The biaxial strain in the (0001) plane is to be found at which CaZn2Sb2 (P-3m1) has a band gap of 0.192 eV, within 0.010 eV. Calculations are done with r2SCAN+D4 in the unnamed code. No settings other than -1.5, -1, -0.5 and 0 % are available for runs.

The search begins at 0 %, which gives 0.166 eV. The result from the first run, made at one end of the settings, is too low. The search is thus confined to one side, and -1 % follows. The value obtained is 0.308 eV. Since the target falls between the results at -1 % and 0 %, a setting between them, -0.5 %, is tried. It gives 0.237 eV. -0.5 % and 0 % are neighbouring settings. The target of 0.192 eV lies between their results, but neither is within the tolerance. The closest is 0 %, with 0.166 eV. Linear interpolation between the two results puts the target at about -0.18 %.

All runs described above are listed below in the order in which they were made.

```
strain (%),band gap (eV)
0,0.166
-1,0.308
-0.5,0.237
```